This search looks for a Fermi velocity of 6.99 ×10⁵ m/s, within 0.10 ×10⁵ m/s, among 8 crystals of space group P4/mmm that contain carbon, calculating one candidate at a time with PBE in Elk. Structures come from a prior relaxation with PBEsol. The mean atomic mass is already known for every candidate:

```
candidate,mean atomic mass (u)
ZrVC2,42
TiTaC2,63
TaNbC2,74
Hf2CN,96
TaMoC2,75
Ti2CN,30
HfNbC2,74
Zr2CN,52
```

For crystals of space group P4/mmm that contain carbon, earlier results show mean atomic mass and Fermi velocity mostly rising together. A higher mean atomic mass therefore points to a higher Fermi velocity.

For Hf2CN, the first candidate, the Fermi velocity comes out as 9.15 ×10⁵ m/s. This is too high, so the next candidate has a lower mean atomic mass: TiTaC2, at 63 u. It gives 7.02 ×10⁵ m/s. With this result, the crystal sought is found after two runs.